Exercise: which of 10 crystals that contain niobium has a formation energy of -0.643 eV/atom, within 0.030 eV/atom? The formation energy is calculated one candidate at a time with PBE in GPAW. Values of mean nearest-neighbour distance for the candidates, known from earlier calculations, are given in the table.

| candidate | structure | mean nearest-neighbour distance (Å) |
|---|---|---|
| Nb4AlGaC2 | P-6m2 | 2.35 |
| NbN | zinc blende | 2.06 |
| NbIn7 | Im-3m | 3.16 |
| TaNb2CN2 | P3m1 | 2.23 |
| Nb4AlTe8 | F-43m | 2.70 |
| TaNbMo2 | Heusler | 2.80 |
| ZrTiNb2Si4 | Pmm2 | 2.63 |
| Nb6GaPb | Pm-3 | 2.64 |
| NbAlNiCu | P4mm | 2.55 |
| Cs3NbO8 | I-42m | 1.93 |

For crystals that contain niobium, earlier results indicate that the formation energy is mostly higher where the mean nearest-neighbour distance is larger. The choice of candidates follows this trend. We begin with TaNbMo2 and obtain -0.155 eV/atom. This result is too high. A crystal with a smaller mean nearest-neighbour distance is tried next. That is Nb4AlGaC2, with a mean nearest-neighbour distance of 2.35 Å. It gives -0.602 eV/atom. Drawing a straight line through the last two points gives a target mean nearest-neighbour distance of about 2.31 Å. The candidate closest to this is TaNb2CN2, with 2.23 Å. It yields -0.882 eV/atom. After three runs, the interval for mean nearest-neighbour distance has narrowed to 2.23 Å to 2.35 Å. This follows from the results and from the rule used to choose each candidate. Since no untried candidate lies in the interval, no further run is made. The closest value found was -0.602 eV/atom, obtained for Nb4AlGaC2.